# Crystals that contain aluminium: picking a crystal with the desired formation energy

The question is which of these 16 crystals that contain aluminium has a formation energy of −0.82 eV/atom, within 0.10 eV/atom. The formation energy is calculated with LDA in CP2K, one candidate at a time.

Earlier calculations give the volume per atom for every candidate, listed below.

```
candidate             volume per atom (Å³)
Al4TeSe2S (P3m1)                      24.7
Ti4AlPbC2 (P-6m2)                     13.9
TiAl2O5 (Cmcm)                         9.9
Al2Co (antifluorite)                  14.2
Al2InCuO4 (P-6m2)                     10.5
Zr2Al3C4 (P6_3/mmc)                   11.5
AlGaO3 (R3)                            9.3
AlGa2AsP2 (I-4m2)                     20.6
Al3Sb2P (Imm2)                        25.3
AlGa2In2P5 (I-4m2)                    21.8
Al8SiGe2C3 (Cm)                       15.3
TiAlO3 (R3c)                           9.2
Al6Sb3As2P (Pm)                       24.8
AlGaIn2Sb3As (Amm2)                   29.2
Al2Ga2GeSb2Te (C2)                    26.9
ScAl3Ga2N6 (Cm)                       11.1
```

Among crystals that contain aluminium, a larger volume per atom has mostly gone with a higher formation energy in earlier results, so the next candidate is chosen accordingly.

First up is AlGa2In2P5. Its formation energy comes out at −0.36 eV/atom. The result is above the target, so I moved to a crystal with a smaller volume per atom, namely AlGa2AsP2 at 20.6 Å³. It gives −0.46 eV/atom. That is too high, so the next pick has a smaller volume per atom: Al8SiGe2C3, with 15.3 Å³. It gives 0.15 eV/atom. Against the rule of thumb, Al8SiGe2C3 took the value further from the target. Clearly the volume per atom does not decide everything, and the search continues. To bring the value down, the next candidate has a smaller volume per atom: AlGaO3 (9.3 Å³). The result is −2.68 eV/atom. A linear estimate from the last two points places the target near a volume per atom of 13.2 Å³. The nearest candidate left is Ti4AlPbC2 (13.9 Å³), which gives −0.75 eV/atom. The value is acceptably close to −0.82 eV/atom, which makes this crystal the answer.